**Screening crystals that contain magnesium by mean nearest-neighbour distance**

Which of 12 crystals that contain magnesium has a mean nearest-neighbour distance of 2.51 Å, within 0.04 Å? We calculate the mean nearest-neighbour distance with AM05 in SIESTA 5.4.2, one candidate at a time.

The table lists the mean atomic mass of each candidate, which we already know.

| candidate | mean atomic mass (u) |
|---|---|
| MgGa3Pt (I4mm) | 86 |
| SrMg (CsCl type) | 56 |
| MgSiN2 (R3m) | 20 |
| MgSiP2 (I-42d) | 29 |
| Mg2ZnCdO4 (P4/mmm) | 36 |
| Mg3CdSe2S2 (Cmm2) | 51 |
| Mg4GePb (P4/mmm) | 63 |
| MgF2 (rutile) | 21 |
| MgGeN2 (R3m) | 31 |
| Mg2ZnCdO4 (Pm) | 36 |
| MgZn3O4 (I-42m) | 36 |
| Mg2Sn (antifluorite) | 56 |

For crystals that contain magnesium, earlier results link a higher mean atomic mass to a larger mean nearest-neighbour distance in most cases. We let this steer the search.

We begin the search with Mg2ZnCdO4 (Pm) and obtain 2.01 Å. That is too low, so we turn to a crystal with a higher mean atomic mass: SrMg, with 56 u. It gives 3.58 Å. The value is too high. Next comes Mg3CdSe2S2, whose mean atomic mass of 51 u is lower, and it gives 2.52 Å. This crystal meets the requirement, and we end the search.